Solving for the strain along [001] under uniaxial stress at which SnO2 (rutile) reaches a target minimum optical phonon frequency

The strain along [001] under uniaxial stress is varied for SnO2 (rutile). The aim is a minimum optical phonon frequency of 110.8 cm⁻¹, with a tolerance of 0.8 cm⁻¹. The unnamed code computes each run with PBEsol. The available settings are -3, -1.5, 0, +1.5 and +3 %. No others can be used.

The first run is at −3 %. It gives 95.2 cm⁻¹. An extreme setting was tried first. The value there is too low. Only one direction is left open. Setting 0 % is run next. It yields 103.5 cm⁻¹.

From the last two runs, a straight line gives about +2.6 %. We take +3 %, the nearest setting. It returns 111.0 cm⁻¹. This matches the target of 110.8 cm⁻¹ within the tolerance. The search ends after three runs.